For AlCo (CsCl type), we searched for the thickness of a film with (110) faces at which the mean nearest-neighbour distance equals 2.4366 Å to within 0.0010 Å, using SevenNet-0 as implemented in SevenNet 0.13.0. Only the settings 4, 8.1, 12.1 and 16.1 Å are accessible in these calculations.

The search begins at 4 Å, with a result of 2.4104 Å.

Because the first run was made at an extreme setting and its value came out too low, the search can move in one direction only. With 8.1 Å, the result is 2.4184 Å.

This moved toward the target but fell short of it. Going further, to 16.1 Å, gives 2.4367 Å.

This is within the tolerance of the target, and the search ends here.